The minimum direct gap across crystals of 5 elements and a match to the target

Here is how I searched 11 crystals of 5 elements for a minimum direct gap of 1.17 eV, to within 0.10 eV. Each candidate was calculated separately with PBEsol in VASP. Here is the formation energy for each candidate, taken from earlier calculations:

```
candidate     structure  formation energy (eV/atom)
KBaNbSnO6         F-43m                      −2.510
Li4Mg2SiGeO8         Pm                      −2.471
Ag2SiSnCO7       P2_1/m                      −1.469
BaSrZrHfO6     P4_2/mmc                      −3.427
Cs3LiIBrCl2      P4/mmm                      −1.672
Cs2K3AgTeO2       P-4m2                      −0.995
Na2ScH4ClO4      P4/nmm                      −1.771
Rb2Ti2Cu2PN3       Fmm2                      −0.648
Cs2ZnSeSO6         R-3m                      −1.492
CsRbNaYCl6        F-43m                      −2.169
ZnCuAgSiS4          I-4                      −0.527
```

Earlier results for crystals of 5 elements show that those with a higher formation energy mostly have a smaller minimum direct gap, so I used that to guide my choice.

The first candidate was KBaNbSnO6. Its minimum direct gap is 3.23 eV. The result exceeded the target, and a candidate with a higher formation energy was chosen, Ag2SiSnCO7 at −1.469 eV/atom. This gave 1.70 eV. The last two points, on a straight line, suggest a formation energy of about −1.108 eV/atom. Among those left, Cs2K3AgTeO2 is nearest with −0.995 eV/atom. It came out at 1.21 eV. So this is the crystal I was looking for, and I stopped after three runs.